### Which of the crystals that contain aluminium has the band gap we want

Here's the question. We have 13 crystals that contain aluminium. Which one has a band gap of 2.04 eV, within 0.08 eV? We calculate the band gap with PBE+D3(BJ) in CP2K, one candidate at a time. The geometries here were relaxed with PBE first. These calculations used them as they were.

The table lists the mean atomic mass for each candidate. We have those numbers already.

```
candidate	structure	mean atomic mass (u)
AlGaSbN	Pmm2	58.1
Al2AsP	R3m	40.0
AlGaIn2Sb4	Pm	101.7
AlGa3In3Sb7	R3m	102.4
Al5Sb2P3	R3m	47.1
SrAl3Ga	Cccm	47.7
AlGa5N6	P31m	38.3
Al2GaAsN2	P2_1	37.8
AlGa2N3	Cm	34.7
Al2Ga2InAs5	Cm	68.3
AlGaSbN	Cm	58.1
AlGaSbP	Cm	62.4
AlCu2IN2	I-4m2	51.5
```

Earlier results on crystals that contain aluminium tell us something. Mean atomic masses and band gaps mostly move in opposite directions there. A higher mean atomic mass points to a smaller band gap. That guides the search. For AlGaSbN (Cm), the band gap is 0.00 eV. That's our starting point. Below target. Next is AlGa2N3, whose mean atomic mass is lower, at 34.7 u. We get 2.22 eV. The straight line through the last two results hits the target near 36.6 u in mean atomic mass. Of the crystals left, Al2GaAsN2 is nearest, with 37.8 u. It comes out at 1.99 eV. That is close enough to 2.04 eV. We are done after three runs.